**Finding a crystal with a target net spin moment per atom among crystals that contain indium**

This section identifies a crystal among 15 crystals that contain indium whose net spin moment per atom equals 0.24 μB within 0.05 μB. Each candidate is calculated in turn with r2SCAN in the unnamed plane-wave code. We list the mean nearest-neighbour distance of all candidates, taken from earlier calculations, in the table below.

```
candidate             mean nearest-neighbour distance (Å)
InAgPdRe (F-43m)                                    2.806
ErNbInC (P6_3mc)                                    2.473
MnInCu4 (P6_3mc)                                    2.560
In2Co6CN (Fm-3m)                                    2.073
In2FeF4 (I4/mmm)                                    2.277
AlInCu2O5 (P6_3/mmc)                                1.923
GdLuIn2 (Heusler)                                   3.230
InFe2Pb (Imm2)                                      2.704
In5Fe6Pb (Immm)                                     2.683
In3Co4Au (P-6m2)                                    2.577
MnInAsSe (R3m)                                      2.574
Mn3Ga2InNi6 (P-3m1)                                 2.478
InNi3 (P6_3/mmc)                                    2.518
SmLuIn2 (Heusler)                                   3.276
In4Co7Au (P2/m)                                     2.584
```

In earlier results for crystals that contain indium, crystals with a larger mean nearest-neighbour distance mostly show a larger net spin moment per atom. The search relies on this trend.

The first candidate is MnInAsSe, whose net spin moment per atom comes out at 1.25 μB. Since the result is too high, the next candidate has a smaller mean nearest-neighbour distance. AlInCu2O5 (1.923 Å) gives 0.22 μB. This crystal is therefore the one we look for, and the search ends.